This part concerns Al2Ga3As5 (I-4m2). Using PBEsol calculations in SIESTA, I search for the strain along [100] under uniaxial stress at which its density is 4.54 g/cm³, give or take 0.01 g/cm³. I have set up calculations at -1.5, 0, +1.5 and +3 % only. Settings between these values are not possible.

My first calculation was at 0 %. The result is 4.58 g/cm³. The value so far was too high. Since stretching a crystal usually lowers its density, I moved to +3 %, on the side this points to, and obtained 4.51 g/cm³. On a linear estimate through the last two runs, the target lies at about +1.7 %. I used +1.5 %, the nearest available, and obtained 4.54 g/cm³. That is close enough to the target of 4.54 g/cm³, and the search ends here.